Finding the biaxial strain in the (001) plane that gives MgF2 (rutile) a target band gap

To find the biaxial strain in the (001) plane that brings the band gap of MgF2 (rutile) to 7.12 eV (within 0.01 eV), I ran a series of PBEsol calculations with the unnamed code. You can't pick an arbitrary value here. Runs are possible only at -3.6, -2.4, -1.2 and 0 %.

The run at 0 % is the starting point, and it yields 6.89 eV.
The first run already used the setting at the end of the range, and the value came out too low. That leaves only the settings on one side to try, so the next run was −1.2 %. It gave 6.97 eV.
Fitting a straight line to the last two runs suggests −3.5 %. The closest setting on offer is −3.6 %, and the result is 7.12 eV.
That meets the target within the tolerance, and the search ends here.